At which biaxial strain in the (001) plane does the strain normal to the plane of Cr3Ge (Pm-3n) reach −0.6 %, within 0.1 %? This is determined by calculations with PBE in VASP. Runs are possible only at the following settings: -2, -1, +1 and +2 %.

The search begins at −1 %, which gives 0.6 %. Because a crystal that is stretched in a plane usually gets thinner across it, and the value obtained so far is too high, the search was moved to +2 %. This run gave −1.1 %.

By a straight line through the two latest results, the target lies at about +1.1 %. The run at +1 %, nearest to it, gives −0.6 %. The value is within the tolerance, and the search was stopped here, after three runs.